Finding the biaxial strain in the (10-10) plane that gives ZnCdO2 (R3m) the wanted mean nearest-neighbour distance

So here's the problem: for ZnCdO2 (R3m), what biaxial strain in the (10-10) plane gives a mean nearest-neighbour distance of 2.007 Å, to within 0.001 Å? We'll work it out with PET-MAD-S 1.6 calculations in UPET 0.3.1. Runs exist for -1.5, 0, +1.5 and +3 %. Those are the only settings we can pick from.

We start at +3 % and get 2.027 Å. The value so far is too high. We know that stretching a crystal usually moves its atoms apart, so the next setting should lie on the side that corrects this. That points to 0 %, which gives 2.015 Å.

Using a straight line through the two latest runs, we'd expect the target at about -2.0 %. We run the nearest setting, -1.5 %, and get 2.006 Å. This is close enough to the target of 2.007 Å, and we can stop.